The task is to find the biaxial strain in the (001) plane that gives Ba2HfTiO6 (P4/mmm) a band gap of 1.69 eV, to within 0.01 eV. The runs use PBEsol in VASP 6.6.1. Calculations are available only at the following settings: 0, +1, +2 and +3 %.

At 0 %, the result is 1.79 eV.

Starting at an extreme setting gave a value above the target. The remaining candidates therefore all lie on one side, and +2 % is tried next. The result is 1.69 eV. The search is complete, since the result now meets the target of 1.69 eV within the tolerance. It used two runs.